This search looks among 12 crystals that contain silicon for one whose elastic constant C12 is 59.4 GPa within 0.9 GPa, calculating candidates one by one with Tersoff in LAMMPS.

The candidates and their mean nearest-neighbour distances, known from earlier calculations, are listed below.

| candidate | mean nearest-neighbour distance (Å) |
|---|---|
| Si9Ge (I-4) | 2.357 |
| Si7Ge5 (P3m1) | 2.378 |
| SiC (I-4m2) | 1.821 |
| Si9Ge5 (R3m) | 2.378 |
| Si9C (R3m) | 2.209 |
| SiGe (zinc blende) | 2.400 |
| SiGe (R3) | 2.387 |
| Si9Ge (R3m) | 2.356 |
| Si3Ge7 (R3m) | 2.405 |
| SiGe9 (I-4m2) | 2.436 |
| SiGe (wurtzite) | 2.400 |
| SiGe (P6_3mc) | 2.391 |

Since earlier results for crystals that contain silicon show a larger mean nearest-neighbour distance mostly accompanying a lower elastic constant C12, the search among them relied on this tendency.

Starting with Si3Ge7, the calculated elastic constant C12 is 44.4 GPa.

With the result too low, the search moves to Si9C, whose mean nearest-neighbour distance of 2.209 Å is smaller, and obtains 110.7 GPa.

The straight line through the last two points reaches the target at a mean nearest-neighbour distance near 2.361 Å, and Si9Ge (I-4), whose mean nearest-neighbour distance of 2.357 Å is closest among those left, yields 59.7 GPa.

This is the crystal that was sought, and the search ends here.